# Finding the biaxial strain in the (0001) plane that gives Al4GaSb5 (R3m) a set mean nearest-neighbour distance

Which biaxial strain in the (0001) plane gives Al4GaSb5 (R3m) a mean nearest-neighbour distance of 2.697 Å, within 0.001 Å? Each run is a PBE calculation in VASP. Calculations can be done at -0.75, 0, +0.75 and +1.5 % only.

Run 1 at −0.75 % yields 2.684 Å.

Current value: too low. It is known that stretching a crystal usually moves its atoms apart. This points to 0 % as the next setting, and it gives 2.696 Å.

This is within the tolerance, so the search ends.